For CoNi2IrSi4 (Pm), we search for the biaxial strain in the (001) plane that gives a density of 8.281 g/cm³, within 0.020 g/cm³, using PBEsol as implemented in VASP 6.6.1. We compute this quantity only at -2.4, -1.2, 0, +1.2 and +2.4 %.

We start at −1.2 % and obtain 8.168 g/cm³. The value so far is too low. Since stretching a crystal usually lowers its density, the next run uses −2.4 %, which gives 8.267 g/cm³. This result lies within the tolerance, and the search ends.